# Screening of crystals that contain nitrogen for a target minimum direct gap

A minimum direct gap of 0.809 eV, within 0.100 eV, is sought among 10 crystals that contain nitrogen. For this purpose, the candidates are calculated individually with CP2K 2026.2 at the LDA level. Structural relaxation was carried out with r2SCAN before the calculations reported here. The table below summarizes the mean atomic mass of each candidate, which does not need to be calculated.

<table>
<tr><th>candidate</th><th>mean atomic mass (u)</th></tr>
<tr><td>Sc6GaInN8 (C2)</td><td>35.4</td></tr>
<tr><td>Al5BN6 (P3m1)</td><td>19.1</td></tr>
<tr><td>AlB2N3 (Cc)</td><td>15.1</td></tr>
<tr><td>ScIn2BN4 (C2/m)</td><td>42.7</td></tr>
<tr><td>Si2GeSn3N8 (Pm)</td><td>42.6</td></tr>
<tr><td>Ca4GeN4 (P2_1/c)</td><td>32.1</td></tr>
<tr><td>YScGa4N6 (Cm)</td><td>41.4</td></tr>
<tr><td>Na3V6N11 (P4bm)</td><td>26.4</td></tr>
<tr><td>YScInN3 (C2/m)</td><td>48.5</td></tr>
<tr><td>Y3Sc2GaN6 (P2/m)</td><td>42.5</td></tr>
</table>

The choice of the next candidate was guided by earlier results for crystals that contain nitrogen, according to which the minimum direct gap mostly falls as the mean atomic mass rises.

For AlB2N3, the first candidate, the minimum direct gap is calculated to be 3.377 eV.

As the value exceeds the target, a candidate with a higher mean atomic mass is chosen, namely Sc6GaInN8 (35.4 u), which yields 0.860 eV.

As this value lies within the tolerance of the target, the search among the crystals was concluded with this candidate.